Finding the pressure that gives Mg2Cd2TeS3 (Pmmm) a chosen lattice parameter b

For Mg2Cd2TeS3 (Pmmm), the pressure is to be found at which the lattice parameter b comes to 5.47 Å ± 0.01 Å. Each setting is calculated with r2SCAN+D4 in VASP 6.6.1. The possible settings for a run are limited to 0, 2, 4 and 8 GPa, so the answer has to be found among these values.

At 8 GPa, the starting point, the calculation gives 5.38 Å. The value so far is too low. Since pressure usually shortens the lattice parameters, the next run moves to 4 GPa, which gives 5.45 Å. A linear estimate from the last two points puts the target near 2.9 GPa, so the run is made at 2 GPa, the closest setting available, and gives 5.50 Å. The target of 5.47 Å is bracketed by the neighbouring settings 2 GPa and 4 GPa, but it is reached by neither of them within the tolerance. The smaller deviation belongs to 4 GPa, with 5.45 Å. Drawing a straight line between the two results, the target would lie at about 3.2 GPa.